The aim is to find, among 11 crystals that contain silicon, a crystal whose effective hole mass equals 1.56 mₑ to within 0.06 mₑ. Candidates are evaluated successively by LDA calculations with GPAW. All calculations were performed on structures previously relaxed at the r2SCAN level.

The band gap of each candidate, known from earlier calculations, is listed below.

\begin{tabular}{lr}
\hline
candidate & band gap (eV) \\
\hline
HfSi3O8 (P3m1) & 4.43 \\
HfSi2GeO8 (P-1) & 2.68 \\
ZnSiAs2 (I-42d) & 0.97 \\
Zr3Si5C8 (P-4) & 0.32 \\
TiSi2O6 (C2) & 4.25 \\
Hf3Si5C8 (P-4) & 0.43 \\
HfTi2SiC4 (P3m1) & 0.67 \\
ZrSi5C6 (P3m1) & 0.88 \\
VCoSi (half-Heusler) & 0.52 \\
TiSi2GeO8 (P-1) & 1.63 \\
CdSiAs2 (I-42d) & 0.41 \\
\hline
\end{tabular}

Among crystals that contain silicon, previous calculations indicate that a larger band gap generally accompanies a larger effective hole mass, and the selection is made accordingly. For the first candidate, ZnSiAs2, the calculation yields 0.13 mₑ. With the result too low, TiSi2O6 is selected for its larger band gap (4.25 eV). Its calculated value is 2.77 mₑ. Drawing a straight line through the last two points, the target corresponds to a band gap near 2.75 eV. Of those left, HfSi2GeO8 is closest at 2.68 eV, and its result is 1.56 mₑ. This identifies the crystal sought, and no further candidates need to be examined.